The pressure required for AlAs (zinc blende) to have a band gap of 1.431 eV, within a tolerance of 0.009 eV, is found through a series of PBE calculations in VASP. Calculations are available only at the settings 0, 1, 2 and 4 GPa.

The opening run is made at 0 GPa and gives 1.498 eV. The value from the first run, made at the end of the available range, is too high. The search accordingly moves to the settings that remain on one side, beginning with 1 GPa, which gives 1.475 eV. A linear estimate from the last two results places the target near 2.9 GPa. The closest setting available, 2 GPa, yields 1.452 eV. The direction was correct but the change too small. A run further on, at 4 GPa, yields 1.408 eV. The search ends without a setting that satisfies the tolerance. The results for 2 GPa and 4 GPa, adjacent among the available settings, bracket the target of 1.431 eV without falling within the tolerance of it. The closest result is 1.452 eV, obtained with 2 GPa. A straight line between the two results meets the target near 3.0 GPa.